Aim: among 12 crystals of three elements, find one with a maximum zone-centre phonon frequency without LO shift of 199.8 cm⁻¹, within 20.0 cm⁻¹. Candidates are calculated one by one with PBEsol in Quantum ESPRESSO.

The volume per atom of every candidate is known from earlier calculations and listed below.

| candidate | volume per atom (Å³) |
|---|---|
| GaInAs2 (P-4m2) | 25.398 |
| Sr4As2O (I4/mmm) | 26.712 |
| CsCaH3 (cubic perovskite) | 18.684 |
| ZrZnAg2 (Heusler) | 17.173 |
| YInO3 (P3m1) | 12.774 |
| Ge3SnO8 (Cmmm) | 10.105 |
| YTlBr4 (Cmmm) | 37.594 |
| Al2CuAg (Heusler) | 14.546 |
| BaMg2As2 (P-3m1) | 26.482 |
| MgGa2O4 (spinel) | 10.445 |
| HfNbC2 (P-3m1) | 12.245 |
| B2SbP (P-4m2) | 14.440 |

For crystals of three elements, earlier results suggest that the maximum zone-centre phonon frequency without LO shift is mostly lower where the volume per atom is larger, so the choice follows the volume per atom. The search starts with CsCaH3, which gives 1047.2 cm⁻¹. This is too high. The next candidate should have a larger volume per atom. Sr4As2O, at 26.712 Å³, gives 353.9 cm⁻¹. The result is too high. Next comes YTlBr4, whose volume per atom is larger (37.594 Å³). It gives 192.6 cm⁻¹. That matches the target of 199.8 cm⁻¹, so this is the crystal sought, found after three runs.